# Screening crystals of space group I-42d that contain sulfur by lattice parameter c

This search runs through 12 crystals of space group I-42d that contain sulfur one by one. It stops at a lattice parameter c of 11.5214 Å, within 0.1000 Å. All calculations use PBEsol in the unnamed code. For every candidate, the mean atomic mass is already known:

| candidate | mean atomic mass (u) |
|---|---|
| CdZnS2 | 60 |
| InAuS2 | 94 |
| GaAuS2 | 83 |
| NaAlS2 | 29 |
| AlAgS2 | 50 |
| CuBiS2 | 84 |
| SnS2 | 61 |
| SiS2 | 31 |
| AlCuS2 | 39 |
| Mg2SeS | 40 |
| AgBS2 | 46 |
| MgZnS2 | 38 |

Among crystals of space group I-42d that contain sulfur, a higher mean atomic mass mostly goes with a larger lattice parameter c. Earlier results show this. The choice of candidate follows it. Candidate one is MgZnS2. Result: 10.9462 Å. Too low. AlAgS2, with a higher mean atomic mass of 50 u, comes next. It yields 10.4500 Å. AlAgS2 breaks the rule of thumb. Its result lies further from the target. So the mean atomic mass is not all that counts. Since the result falls short of the target, the next choice is GaAuS2, whose mean atomic mass of 83 u is higher. It yields 10.6572 Å. This undershoots. The search turns to InAuS2, whose mean atomic mass is higher at 94 u. The result is 11.4695 Å. This is the crystal sought. The search ends.